We have 13 crystals of space group I4/mmm. We want one with a Debye temperature of 163.36 K, give or take 10.00 K. Each candidate is calculated in turn with PBEsol in VASP.

Previous calculations already give one property for each candidate. That property is the volume per atom. The table shows it.

<table>
<tr><th>candidate</th><th>volume per atom (Å³)</th></tr>
<tr><td>BaMg2Si2</td><td>23.217</td></tr>
<tr><td>Al4Pt</td><td>15.486</td></tr>
<tr><td>Pd3Mo</td><td>14.499</td></tr>
<tr><td>Sr2Hg</td><td>36.998</td></tr>
<tr><td>LuNi2Ge2</td><td>15.215</td></tr>
<tr><td>K2ZnH4</td><td>13.988</td></tr>
<tr><td>TaAl3</td><td>15.597</td></tr>
<tr><td>CuAuSn</td><td>17.737</td></tr>
<tr><td>NbW2</td><td>16.226</td></tr>
<tr><td>YSc2GaN4</td><td>11.699</td></tr>
<tr><td>Sr5CaBi2N2</td><td>26.949</td></tr>
<tr><td>GaIn2N3</td><td>11.649</td></tr>
<tr><td>Hf2Au</td><td>19.731</td></tr>
</table>

The trend holds within crystals of space group I4/mmm. Earlier results link a larger volume per atom to a lower Debye temperature in most cases. So the volume per atom guides the choice.

The search begins with Hf2Au, which gives 245.63 K. Above the target, so we move to a larger volume per atom. BaMg2Si2 (23.217 Å³) yields 396.23 K. This goes against the rule of thumb: BaMg2Si2 lies further from the target. The volume per atom alone does not decide the outcome. We go on. We are above the target. We pick a crystal with a larger volume per atom. That is Sr2Hg, with 36.998 Å³, and it gives 157.98 K. This is the crystal we were looking for. Its result matches the target, 163.36 K.